For a set of 10 films that contain barium, the task is to find one with an electron affinity of 2.892 eV, within 0.080 eV. Candidates are calculated one by one with PBE in VASP 6.6.1. Earlier calculations give the following values of band gap for the candidates.

```
candidate,crystal structure,film,band gap (eV)
Ba2ScTaS6(11-20),R-3,14.1 Å,0.997
BaAg2S2(11-20),P-3m1,6.6 Å,1.159
BaPSe3(010),P2_1/c,8.1 Å,0.150
BaCd2Sb2(10-11),P-3m1,11.2 Å,0.461
BaAl2P2(11-20),P6_3/mmc,7.9 Å,0.532
Ba2LaNbO6(010),C2/m,9.2 Å,2.088
BaSrO2(110),P4/mmm,10.9 Å,1.921
BaZnPF(100),P4/nmm,8.3 Å,1.192
BaYbPBr(11-20),R3m,4.4 Å,1.284
BaAl2Si2(010),Pnma,8.5 Å,0.455
```

The next candidate was chosen using a trend from earlier results for films that contain barium: a larger band gap mostly goes with a smaller electron affinity.

BaSrO2(110) is calculated first, with a result of 1.116 eV. This is too low, so a crystal with a smaller band gap is next: Ba2ScTaS6(11-20), whose band gap is 0.997 eV. It gives 4.901 eV. From a straight line through the last two results, the target should lie at a band gap of about 1.487 eV. BaYbPBr(11-20), at 1.284 eV, is the nearest of those left and gives 2.108 eV. A linear estimate from the last two results points to a band gap of about 1.203 eV. The closest remaining candidate is BaZnPF(100), with 1.192 eV, which gives 2.591 eV. Too low, so a crystal with a smaller band gap is tried: BaAg2S2(11-20), at 1.159 eV, which gives 2.857 eV. The result matches the target of 2.892 eV within the tolerance, so this crystal is the one sought.